Target bulk modulus among crystals of space group P-6m2 that contain silicon

Goal: a bulk modulus of 63.36 GPa, within 7.00 GPa, among 12 crystals of space group P-6m2 that contain silicon. One candidate per run, calculated with PET-OMat-S in UPET 0.3.1. Earlier calculations give the mean nearest-neighbour distance of each candidate:

```
candidate	mean nearest-neighbour distance (Å)
SiGe	2.4179
V6AlSiC4	2.1275
Y2Sc2Si3	2.6499
MgCo6Si2Ge4	2.4134
Ta6AlSiC4	2.2908
ZrNi6Si3Ge3	2.4192
Ca3SiTe	3.1163
Ti2NbSiC2	2.2407
Na6SiS	2.9445
Mn3Fe3Si2	2.5126
ScCdSi	2.7523
Fe2SiGe	2.4085
```

In earlier results on crystals of space group P-6m2 that contain silicon, mean nearest-neighbour distances and bulk moduli mostly move in opposite directions, a larger mean nearest-neighbour distance going with a lower bulk modulus. The search relies on this.

The first candidate is V6AlSiC4, with a bulk modulus of 198.79 GPa. Too high. A candidate with a larger mean nearest-neighbour distance is next, Y2Sc2Si3 (2.6499 Å), which gives 60.72 GPa. This crystal is the one sought, and the search ends.